This search looked for a crystal among 8 crystals that contain indium whose Debye temperature was 629.9 K to within 10.0 K. Each candidate was calculated separately with MACE-MPA-0 in MACE 0.3.16. The candidates and their known mean atomic mass were as follows.

```
candidate     structure  mean atomic mass (u)
InCuGeSnO6           R3                  46.6
In2CdS4             I-4                  67.2
In2CuBiSe2        I-4m2                 110.0
AlGa3InSbAs4         Cm                  77.2
Mg2InCuS4         I-42m                  44.4
AlGaInSb2As        C222                  88.3
Sc3Ga2InN6           Cm                  39.4
ScIn2N3           P-3m1                  52.8
```

Among crystals that contain indium, a higher mean atomic mass had mostly gone with a lower Debye temperature in earlier results, and the choice was guided by this. For the first candidate, AlGa3InSbAs4, the calculated Debye temperature was 261.5 K. The result was below the target, so the next candidate had a lower mean atomic mass. This was Sc3Ga2InN6 (39.4 u), which gave 623.5 K. With a result within the tolerance around the target of 629.9 K, this crystal was taken as the match after two runs.